Calculations with PBE+D3(BJ) in VASP were used to determine the strain along [11-20] under uniaxial stress at which the mean nearest-neighbour distance of Ga4TeSe3 (P3m1) reaches 2.4778 Å, within 0.0004 Å. No settings other than -2.4, -1.2, 0, +1.2 and +2.4 % were considered in the calculations.

The search is started at 0 %, where 2.4866 Å is obtained.

The next run used -1.2 %, which gave 2.4822 Å. This setting was chosen on the side indicated by physics, since stretching a crystal usually moves its atoms apart and the preceding value was too high.

A straight line through the last two runs reaches the target at about -2.4 %. The nearest available setting is -2.4 %, which gives 2.4780 Å.

The target 2.4778 Å is thereby reached within the tolerance, and no further runs were made.